The aim was an in-plane stress of 5.6 GPa for YScGaN3 (P3m1), within 0.6 GPa, by adjusting the biaxial strain in the (0001) plane. All runs were PET-OMat-S+D3(BJ) calculations in UPET 0.3.1. The set-up only allows runs at -1.5, -0.75, +0.75 and +1.5 %, so I can't check any intermediate values.

Starting at -1.5 %, I obtained -6.5 GPa. Because more stretching needs more tensile stress, a value that is too low tells you which side of the range to search. I therefore went to -0.75 % and got -3.1 GPa. Going by a straight line through the two most recent runs, the target should lie near +1.17 %. I used the nearest available setting, +1.5 %, which gave 6.0 GPa. That falls within the tolerance, so no further runs were needed.